The aim is to find the biaxial strain in the (0001) plane at which GeBi2Te4 (R-3m) reaches a volume per atom of 32.956 Å³, to within 0.060 Å³. We use rev-vdW-DF2 calculations, run in VASP. The workflow supports runs at -1, 0, +1 and +2 % and at no other settings.

Our first run is at 0 % and gives 32.502 Å³. So far the result is too low. We know that stretching a crystal usually gives it more volume, and that points the search toward +2 %. The run with +2 % gave 33.074 Å³. Since the target falls between the runs at 0 % and +2 %, the next run is at +1 %, in between. That gives 32.776 Å³. The search ends without a match. Results for +1 % and +2 %, two neighbouring settings, fall on either side of 32.956 Å³, and neither is close enough. The nearest is +2 %, which gave 33.074 Å³. Interpolating linearly between them gives about +1.6 % for the target.